## Finding the pressure that gives NiPtSi (half-Heusler) the wanted volume per atom

For NiPtSi (half-Heusler), I'm looking for the pressure that gives a volume per atom of 13.2 Å³ ± 0.1 Å³, using r2SCAN in the unnamed plane-wave code. The runs are limited to the following settings: 0, 5, 10, 15 and 20 GPa.

The first calculation, at 0 GPa, gives 14.4 Å³. The value so far is too high. Since pressure lowers the volume per atom, the next run goes to 5 GPa, which gives 14.0 Å³. A linear estimate gives about 15.0 GPa. The closest available setting is 15 GPa, with 13.4 Å³. The last two runs, joined by a straight line, hit the target at roughly 18.3 GPa. 20 GPa is the nearest setting I can use, and it gives 13.2 Å³. That is within the tolerance, so the search stops here.